This search aimed to find the thickness of a film with (010) faces that brings the electron affinity of GaCuSeS (Cc) to 4.126 eV, within 0.030 eV. All runs used PBE in VASP 6.6.1. All calculations started from structures that had been relaxed with PBEsol. Only the settings 3.8, 7.7, 11.5 and 15.4 Å were available for the runs.

At 7.7 Å, the first calculation gave 3.977 eV. Too low. With only one point the direction was unclear, so we ran a second calculation at 15.4 Å, which gave 4.190 eV. With the target between the runs at 7.7 Å and 15.4 Å, we chose 11.5 Å from the range between them. The result was 4.109 eV. That result met the target of 4.126 eV, and no further runs were made.